The question is at which pressure the volume per atom of ZrH2 (I4/mmm) reaches 8.04 Å³, within 0.04 Å³. Calculations with LDA in ABINIT answer it. Only the settings 0, 5, 10 and 15 GPa are available for runs.

The first run is made at 0 GPa. It gives 8.77 Å³. The current value is too high. It is known that pressure lowers the volume per atom. The next setting is chosen on that basis. The run uses 5 GPa. It gives 8.49 Å³. Drawing a straight line through the last two runs puts the target at about 13.0 GPa. The run is made at 15 GPa, as close as possible. It gives 8.03 Å³. The tolerance is met. The search concludes with three runs in total.

Below, the runs are listed in the order in which they were carried out.

| pressure (GPa) | volume per atom (Å³) |
|---|---|
| 0 | 8.77 |
| 5 | 8.49 |
| 15 | 8.03 |